Which of 11 crystals of space group P-1 has a Debye temperature of 189 K, within 20 K? The Debye temperature is calculated for one candidate at a time with PET-OMat-S in UPET.

Earlier calculations give the volume per atom of every candidate, as set out in the following table.

| candidate | volume per atom (Å³) |
|---|---|
| Si5Pb | 23.216 |
| Ir2WMoO8 | 11.518 |
| Pb10TeSeS8 | 28.146 |
| LiMn2CuO4 | 12.088 |
| TaW12Mo | 16.263 |
| ZrHfTi2Si4 | 16.277 |
| Ta2NbVSe8 | 22.225 |
| Sc2AlGaN4 | 10.427 |
| Si4GeSn | 23.080 |
| Pt4Se3S | 19.575 |
| HfTi2VO8 | 11.108 |

For crystals of space group P-1, earlier calculations indicate that the Debye temperature is mostly lower where the volume per atom is larger. The selection of candidates follows this trend.

For Pt4Se3S, the first candidate, the Debye temperature comes out at 230 K.

The value lies above the target, so Ta2NbVSe8, whose volume per atom of 22.225 Å³ is larger, is calculated next, giving 304 K.

Ta2NbVSe8 does not follow the expected tendency: its result moves away from the target, so factors other than the volume per atom play a part. With the result above the target, Pb10TeSeS8 follows, having a volume per atom of 28.146 Å³, which is larger. Its result is 198 K.

As the value meets the target of 189 K within the tolerance, the search ends with this crystal.